To identify the pressure giving a lattice parameter a of 3.95 Å (tolerance 0.01 Å) for MgS (P6_3mc), we performed PBEsol calculations in VASP at several settings. Runs are available at 0, 1.5, 3, 4.5 and 6 GPa and at no other settings.

We began at 4.5 GPa, which yields 3.91 Å. The current value is too low. As pressure usually shortens the lattice parameters, the appropriate next setting is 1.5 GPa, and this yields 3.97 Å.

The last two values, joined by a straight line, point to about 2.5 GPa. Since 3 GPa is the closest available setting, it was used next and gives 3.94 Å. This lies within the tolerance, and the search ends here.